Finding the biaxial strain in the (0001) plane that gives BaSb2O6 (P-31m) a chosen minimum direct gap

We want to find the biaxial strain in the (0001) plane at which BaSb2O6 (P-31m) has a minimum direct gap of 4.2 eV, give or take 0.1 eV. To get there we run r2SCAN calculations in the unnamed code. The list of possible settings is short: -1.2, 0, +1.2 and +2.4 %. Nothing outside that list can be run.

Starting at 0 %, we get 3.9 eV. That falls short of the target. Since one run can't show the direction, we also try +2.4 %, which gives 3.3 eV. A straight line through the two most recent points crosses the target at about −1.2 %. Running at the nearest setting, −1.2 %, gives 4.2 eV. This result is close enough to the target of 4.2 eV, which ends the search.